For Mg7Zn (P-6m2), the strain along [1-100] under uniaxial stress is varied until the calculated transverse strain equals −0.37 % within 0.04 %. All runs use SevenNet-0 in SevenNet 0.13.0. Calculations are available only at the following settings: -1, -0.5, +0.5 and +1 %.

At −0.5 %, the initial run gives 0.20 %. The value so far is too high. Since a crystal that is stretched in one direction usually shrinks across it, the next run uses +0.5 %, which gives −0.19 %. Drawing a straight line through the two most recent results gives an estimate of about +0.96 %. At +1 %, the nearest setting available, the value is −0.38 %. This meets the tolerance, and the search is complete after three runs.